Picking one of the sheets that contain bismuth by its ionisation energy

We search 9 sheets that contain bismuth for an ionisation energy of 5.308 eV. The tolerance is 0.060 eV. Candidates are calculated one at a time with LDA in VASP. The following table lists the mean nearest-neighbour distance of the candidates. All values come from earlier calculations.

```
candidate                     form  mean nearest-neighbour distance (Å)
BiSb3Se6              single layer                               2.7927
BiSBr                 single layer                               2.8070
Bi2Te3     turned 180°, Te over Te                               3.0687
BiSb3S6               single layer                               2.6522
Bi3SbSe6              single layer                               2.8306
Bi3SbTe6              single layer                               3.0264
InBiS3                single layer                               2.6213
GeBi2Te4              single layer                               2.9931
Bi2BrClO2             single layer                               2.5572
```

Among sheets that contain bismuth, a larger mean nearest-neighbour distance mostly goes with a lower ionisation energy. Earlier results show this. It guides which candidate to try next. The search begins with BiSb3Se6, which gives 5.652 eV. We are above the target. We pick a crystal with a larger mean nearest-neighbour distance. That is Bi3SbSe6, with 2.8306 Å, and it gives 5.912 eV. The result for Bi3SbSe6 moved away from the target, against the rule of thumb. So the mean nearest-neighbour distance is not all that counts. The search continues. We are above the target. We pick a crystal with a larger mean nearest-neighbour distance. That is GeBi2Te4, with 2.9931 Å, and it gives 5.326 eV. The target is met by GeBi2Te4, at 5.326 eV. This took three runs.